The task is to determine the biaxial strain in the (001) plane that brings the density of CaLiN (Pnma) to 2.41 g/cm³ ± 0.01 g/cm³, by calculations with PET-OMat-S in UPET 0.3.1. Results can be obtained at -2, -1, 0, +1 and +2 %, but not at intermediate settings.

Run one is made at +2 % and gives 2.29 g/cm³. It is established that stretching a crystal usually lowers its density. With the value so far too low, the search continues at 0 %. The result is 2.35 g/cm³. A linear estimate from the last two results puts the target near −2.0 %. The closest setting available, −2 %, gives 2.41 g/cm³. The target was 2.41 g/cm³. This result is within the tolerance, so no further run is needed.